This section searches 10 chlorine-doped crystals that contain selenium for a maximum gap near the Fermi level of 0.552 eV, within 0.040 eV. Each candidate is calculated in turn with r2SCAN+D3(BJ)-ATM in the unnamed plane-wave code.

The following table gives the distance to the site's neighbours of each candidate. The values come from earlier calculations.

| candidate | crystal structure | defect | mean distance to neighbours (Å) |
|---|---|---|---|
| Zn5Cd2Se2S5 | R3m | Cl-doped, cell of 42 atoms | 2.65 |
| ZrSeS | P3m1 | Cl-doped, cell of 27 atoms | 2.71 |
| Bi2Se3 | R-3m | Cl-doped, cell of 35 atoms | 3.16 |
| WMo3SeS7 | P3m1 | Cl-doped, cell of 48 atoms | 2.52 |
| Sb2TeSe2 | R3m | Cl-doped, cell of 35 atoms | 3.11 |
| Cd3SeS2 | P3m1 | Cl-doped, cell of 24 atoms | 2.77 |
| Mg3Cd3Se5S | P3m1 | Cl-doped, cell of 48 atoms | 2.74 |
| GaAgSe2 | I-42d | Cl-doped, cell of 32 atoms | 2.68 |
| BiSbTe2Se | P-1 | Cl-doped, cell of 30 atoms | 2.96 |
| SnSeS | P-3m1 | Cl-doped, −0.8% biaxial strain in the (0001) plane, cell of 24 atoms | 2.76 |

For chlorine-doped crystals that contain selenium, earlier results link distance to the site's neighbours and maximum gap near the Fermi level. A higher value of one mostly comes with a lower value of the other. The choice of candidates follows this. A first calculation for Cl-doped Zn5Cd2Se2S5 yields a maximum gap near the Fermi level of 1.618 eV. This is above the target. The next crystal is Cl-doped Bi2Se3, whose distance to the site's neighbours of 3.16 Å is larger. It gives 0.583 eV. This value is close enough to the target. No further crystal is checked.